Looking through crystals of space group I4mm for a given transverse speed of sound

Which of 12 crystals of space group I4mm has a transverse speed of sound of 4.501 km/s, within 0.100 km/s? We calculate the transverse speed of sound for one candidate at a time with PET-OMAD-S in UPET 0.3.1. The following table summarises what earlier calculations tell us about the volume per atom of each candidate.

| candidate | volume per atom (Å³) |
|---|---|
| Ti2VCN2 | 9.18 |
| KNa3Mg4Sb4 | 28.09 |
| SrGa3Pt | 20.07 |
| Zr3HfSi4Se2S2 | 17.18 |
| K4Li4Se3S | 23.09 |
| Nb2VCN2 | 10.12 |
| CuAgRu | 13.79 |
| AlCu2Ag2 | 14.11 |
| SrMg2InSn | 27.25 |
| Hf2TiNb2N5 | 10.69 |
| Hg4PbSe2S3 | 22.50 |
| Hf2NbC2N | 11.55 |

For crystals of space group I4mm, earlier results suggest that the transverse speed of sound is mostly lower where the volume per atom is larger. We let this guide the search.

K4Li4Se3S goes first, with a transverse speed of sound of 2.411 km/s. The value is too low. Hf2NbC2N has a smaller volume per atom, namely 11.55 Å³, so it comes next, giving 3.749 km/s. To bring the result up, we choose Ti2VCN2, whose volume per atom is smaller at 9.18 Å³. The calculation gives 5.436 km/s. From the last two results, a straight line reaches the target at a volume per atom of about 10.49 Å³. We take Hf2TiNb2N5 (10.69 Å³), the nearest remaining candidate, and get 3.807 km/s. A straight line through the last two results puts the target at a volume per atom of about 10.05 Å³. Of the candidates left, Nb2VCN2 comes nearest (10.12 Å³), and it gives 4.485 km/s. This crystal meets the target of 4.501 km/s within the tolerance, which ends the search after five runs.